For GaAlP2 (R3m), we search for the share of Ga replaced by In that gives a lattice parameter a of 4.0022 Å within 0.0080 Å. The runs use PET-OMat-S in UPET. Calculations are available only at 0, 33.3, 66.7 and 100 %.

A first run at 100 % yields 4.0476 Å. The search began at an end of the available settings. That result exceeds the target. The next candidate is 66.7 %, on the only side left. It yields 3.9968 Å. This value is close enough to 4.0022 Å. The search is complete after two runs.